**Finding the biaxial strain in the (0001) plane that gives CoPtO2 (R-3m) a desired mean nearest-neighbour distance**

At which biaxial strain in the (0001) plane does the mean nearest-neighbour distance of CoPtO2 (R-3m) come to 1.914 Å, within 0.001 Å? We settle this by calculations with PET-MAD-S 1.6 in UPET 0.3.1. Calculations are available only at the following settings: -2.25, -1.5, -0.75 and 0 %.

The first run, at 0 %, gives 1.919 Å. With the result too high, we can rely on a simple physical fact: stretching a crystal usually moves its atoms apart. The setting that this suggests next is −0.75 %, and it gives 1.914 Å. Since this agrees with 1.914 Å within the tolerance, the search is complete after two runs.